## Finding the share of Ga replaced by Al that gives GaP (zinc blende) a chosen volume per atom

At which share of Ga replaced by Al does the volume per atom of GaP (zinc blende) reach 20.30 Å³, within 0.02 Å³? We answer this with calculations using PBEsol in VASP 6.6.1. For this question, the set of allowed settings is fixed: 0, 25, 50, 75 and 100 %.

Starting at 75 %, the calculation gives 20.39 Å³. The result is too high, and one point does not give a direction. A second run at 100 % gives 20.47 Å³.

The linear estimate from the last two runs is about 47 %. At 50 %, the nearest available setting, the result is 20.29 Å³. The value is close enough to the target of 20.30 Å³, so no further run is needed.